### Looking through crystals of two elements for a given band gap

We look for a band gap of 3.95 eV, to within 0.20 eV, among 13 crystals of two elements, calculating the candidates one by one with SCAN in GPAW. The geometries were not relaxed in this step, but earlier with r2SCAN+D3(BJ).

The table below lists the known mean atomic mass of each candidate.

| candidate | mean atomic mass (u) |
|---|---|
| PbI4 (P-43m) | 143 |
| SiI4 (P-43m) | 107 |
| ZrSe2 (CdI2 type) | 83 |
| MoS2 (P6_3/mmc) | 53 |
| TaO2 (CdI2 type) | 71 |
| CdCl2 (R-3m) | 61 |
| InTe (P-6m2) | 121 |
| ZrSe2 (P4_2/nmc) | 83 |
| BiI (P6_3/mmc) | 168 |
| GaTe (zinc blende) | 99 |
| SiC (P6_3/mmc) | 20 |
| HBr (I4mm) | 40 |
| ZrSe2 (I4_1/amd) | 83 |

Earlier results for crystals of two elements show that those with a higher mean atomic mass mostly have a smaller band gap, and we use this to guide the choice.

1. For the first candidate, HBr, the calculation gives 4.73 eV.
2. That is too high, so next comes a crystal with a higher mean atomic mass: CdCl2, whose mean atomic mass is 61 u. It gives 4.04 eV.

With this result inside the tolerance, the search has found its crystal after two runs.